Finding the share of Si replaced by C that gives Si3Ge (P-4m2) a chosen volume per atom

For Si3Ge (P-4m2), we search for the share of Si replaced by C that brings the volume per atom to 13.00 Å³, accepting any result within 0.60 Å³. All runs use PBEsol in VASP. Runs are available at 0, 33.3, 50, 83.3 and 100 % and at no other settings.

The first run, at 0 %, gives 20.64 Å³. With the first run at a limit of the range and its value too high, the remaining choices all lie on one side. The run at 33.3 % yields 15.23 Å³. Drawing a straight line through the last two points puts the target near 47 %. We run the closest available setting, 50 %, and obtain 13.16 Å³. The result is close enough to the target of 13.00 Å³, and no further runs are needed.